We want to find the pressure at which CaAg2S2 (P-3m1) has a minimum direct gap of 0.94 eV, within 0.01 eV. To find it, we use calculations with PBEsol, carried out in VASP. Calculations are available only at the following settings: 0, 5, 10 and 20 GPa.

The first run, at 0 GPa, gives 0.77 eV. Since the first run already sat at one end of the range of settings and its value was too low, the remaining candidates all lie on one side of it. Of these, 10 GPa comes next, and it gives 0.94 eV. This lies close enough to the target, and we stop here.